Problem: find the pressure for which the calculated lattice parameter c of GaIn4Sb4As (R-3m) lies within 0.0200 Å of 51.5600 Å. Method: PBEsol, in VASP 6.6.1. Only the following settings are available for runs: 0, 0.5, 1 and 2 GPa.

We begin at 0 GPa and obtain 52.0298 Å.

Our current result is too high. We know that pressure usually shortens the lattice parameters, and this tells us to move to 1 GPa. There the value is 51.7732 Å.

If the value changes linearly, the target lies at about 1.83 GPa. So we take 2 GPa, the nearest setting, and find 51.5587 Å.

That is within the tolerance, and the search is complete.